# Selecting from crystals with the rock-salt structure by their volumes per atom

Which of 9 crystals with the rock-salt structure has a volume per atom of 29.44 Å³, within 0.80 Å³? To answer this, PW91 calculations are run in GPAW on one candidate after another. The following table gives the mean atomic mass of each candidate, which is known beforehand.

| candidate | mean atomic mass (u) |
|---|---|
| MgO | 20.2 |
| PbSe | 143.1 |
| ZnSe | 72.2 |
| CdSe | 95.7 |
| SrTe | 107.6 |
| NiSb | 90.2 |
| SnSb | 120.2 |
| ScN | 29.5 |
| CeTe | 133.9 |

Earlier results for crystals with the rock-salt structure indicate that a higher mean atomic mass mostly goes together with a larger volume per atom. The choice of candidates was based on this. The first candidate is CeTe, and its volume per atom comes out as 32.15 Å³. The value exceeds the target, and the search therefore moves to a lower mean atomic mass. For SnSb, with a mean atomic mass of 120.2 u, the result is 29.44 Å³. This crystal therefore meets the target of 29.44 Å³, and no further candidates need to be examined.